For In7Au4Sb (Amm2), we vary the pressure until the mean nearest-neighbour distance matches 2.7816 Å to within 0.0020 Å, calculated with PBEsol in VASP. No setting other than 0, 1, 2, 3 and 4 GPa can be sampled.

The search begins at 0 GPa, with a result of 2.8278 Å.

1 GPa is chosen next because the value is too high and pressure usually brings the atoms closer together. This run gives 2.8149 Å.

A straight line through the last two runs reaches the target at about 3.6 GPa. The nearest available setting, 4 GPa, gives 2.7808 Å.

No further adjustment is required, as this result meets the tolerance.